## The uniaxial strain along x that brings ZnO (wurtzite) to a chosen shortest interatomic distance

The goal is to find the uniaxial strain along x at which the shortest interatomic distance of ZnO (wurtzite) comes to 2.007 Å, give or take 0.001 Å. The tool for this is PBE, run in the unnamed plane-wave code. Runs were possible at a fixed set of values, namely 0, +0.6, +1.2, +1.8, +2.4 and +3 %.

At 0 %, the first calculation yields 1.999 Å.
The value stands too low at this point. Because stretching a crystal usually moves its atoms apart, the right move is clear. The search goes to +1.8 %. There it finds 2.011 Å.
The last two runs define a straight line. It hits the target at roughly +1.20 %. At +1.2 %, the nearest setting, the value is 2.007 Å.
This meets the target closely enough, and the search ends.